The task is to find, among 13 crystals that contain lead, a crystal whose minimum direct gap is 3.3 eV within 0.1 eV. Calculations with LDA in PySCF 2.15.1 treat one candidate after another. The geometries come from an earlier relaxation with rev-vdW-DF2. The table below gives the known mean atomic mass of every candidate.

| candidate | mean atomic mass (u) |
|---|---|
| SnPbCl4 (C2/m) | 78 |
| CdPbBr4 (P2/m) | 107 |
| PbI2 (P6_3mc) | 154 |
| CdPb3O4 (P4mm) | 100 |
| CaPbCl4 (P4/nmm) | 65 |
| CdPbI4 (P2/m) | 138 |
| PbCl2 (P6_3mc) | 93 |
| PbSnS2 (P4mm) | 98 |
| CdPbCl4 (P2/m) | 77 |
| PbSe (Cmcm) | 143 |
| SnPbO2 (P4/nmm) | 89 |
| PbBr2 (P6_3mc) | 122 |
| PbO (P4/nmm) | 112 |

Within crystals that contain lead, earlier results link a higher mean atomic mass to a smaller minimum direct gap in most cases. This points the search to the next candidate.

Starting with PbO, we obtain a minimum direct gap of 1.9 eV. The last value is too low. A lower mean atomic mass points to CdPbCl4, at 77 u, which gives 3.3 eV. This result lies within the tolerance, which identifies the crystal being searched for.